The aim is to find the pressure that brings the lattice parameter c of SeS2 (C2) to 9.387 Å within 0.007 Å. We calculate this with PBE+D3(BJ) in the unnamed plane-wave code. We compute this quantity only at 0, 1, 2 and 4 GPa.

We start at 4 GPa and obtain 9.446 Å. Because the first run sits at an extreme setting and its value exceeds the target, every remaining candidate lies on one side. The next run uses 2 GPa and yields 9.387 Å. This result lies within the tolerance, and the search ends.